We want to know the shear strain between [100] and [001] for which the mean nearest-neighbour distance of NbV (Cmmm) comes to 2.622 Å within 0.001 Å. Calculations with PBEsol, carried out in CP2K 2026.2, will tell us. For this task, the runs have been set up at 0, +0.75, +1.5 and +2.25 % and at no other settings.

At 0 %, where we start, the calculation gives 2.641 Å. Since the first run already sat at an end of the range and came out too high, the search can only move the other way. +0.75 % gives 2.632 Å. A straight line through the last two runs reaches the target at about +1.58 %. The nearest available setting is +1.5 %, and it gives 2.622 Å. The result is within the accepted tolerance, so we can stop.